For Al4Ga4SbAs7 (Pm), we look for the strain along [001] under uniaxial stress that brings the mean nearest-neighbour distance to 2.4594 Å, within 0.0020 Å. The runs are done with PET-OMAD-S in UPET. Runs can only be done at -3, -2, -1 and 0 %. Nothing in between is available.

We start at −2 % and obtain 2.4462 Å. The value so far is too low. Since stretching a crystal usually moves its atoms apart, the next run moves to 0 %, which gives 2.4639 Å.

The results at −2 % and 0 % enclose the target. At −1 %, between them, the calculation gives 2.4555 Å. No available setting meets the tolerance. The neighbours −1 % and 0 % bracket 2.4594 Å, and of these −1 % comes closest at 2.4555 Å. Linear interpolation puts the target near −0.5 %.